The mean nearest-neighbour distance of GeSe (single layer) is to be brought to 2.5039 Å, with a tolerance of 0.0005 Å, by varying the biaxial strain in its plane. All values are obtained from PET-OMAD-S calculations in UPET 0.3.1. Only a limited set of settings is available for the calculations, namely 0, +0.8, +1.6 and +3.2 %.

The first run, at 0 %, gives 2.5088 Å. At the first setting, which lies at one end of those available, the value is too high. It follows that the next candidate is +0.8 %. This run gives 2.5063 Å. If the last two points are joined by a straight line, the target is met at roughly +1.57 %. At +1.6 %, the nearest setting that can be used, the result is 2.5040 Å. The target of 2.5039 Å is thus met within the tolerance, and the search is complete after three runs.

A summary of all runs is given in the following table, arranged in the order in which they were made.

| strain (%) | mean nearest-neighbour distance (Å) |
|---|---|
| 0 | 2.5088 |
| 0.8 | 2.5063 |
| 1.6 | 2.5040 |